How the biaxial strain in the (0001) plane can be chosen to give S (P3_221) a set density

For S (P3_221), we look for the biaxial strain in the (0001) plane that brings the density to 2.24 g/cm³, allowing a deviation of 0.01 g/cm³, and we do so by running r2SCAN+D3(BJ) calculations in VASP 6.6.1. We should keep in mind that runs are possible only at -0.75, 0, +0.75 and +1.5 %.

The search opens with a run at -0.75 %, which gives 2.27 g/cm³. We know that stretching a crystal usually lowers its density. With the current value too high, this points us toward +0.75 %, and the run there gives 2.20 g/cm³. A straight line through the last two runs reaches the target at about -0.11 %. The nearest available setting is 0 %, which gives 2.24 g/cm³. Since this is within the tolerance of the target, the search ends at this point.

To summarise the procedure, the table lists every run described so far, in the sequence in which it was performed.

```
strain (%),density (g/cm³)
-0.75,2.27
0.75,2.20
0,2.24
```